## Share of Ti replaced by Sn and the lattice parameter b of MgTi2O5 (Cmcm)

For MgTi2O5 (Cmcm), the share of Ti replaced by Sn is sought at which the lattice parameter b equals 9.6475 Å, with a tolerance of 0.0300 Å. The values are obtained from calculations with LDA in VASP. Results can be obtained at 0, 25, 50, 75 and 100 %, and at no other settings.

The starting point is 75 %, which gives 10.1299 Å. This value is too high, and a single run does not indicate in which direction to proceed. A second run is therefore made at 100 %, giving 10.2909 Å. The last two runs, joined by a straight line, indicate the target at roughly 0 %. The closest setting that can be used is 0 %, where the result is 9.6271 Å. The target is thereby reached within the tolerance, and the search closes after three runs.